For W2TeS3 (P3m1), the question is which strain along [1-100] under uniaxial stress gives a band gap of 0.54 eV, with a tolerance of 0.01 eV. The runs use rev-vdW-DF2 in Quantum ESPRESSO 7.5. Calculations are available only at -1, -0.5, 0, +0.5 and +1 %.

A first run at +0.5 % yields 0.45 eV.
That is too low. To find out which way the value moves, a second run is made at -0.5 %, and it gives 0.53 eV.
The target is reached within the tolerance, and the search finishes here.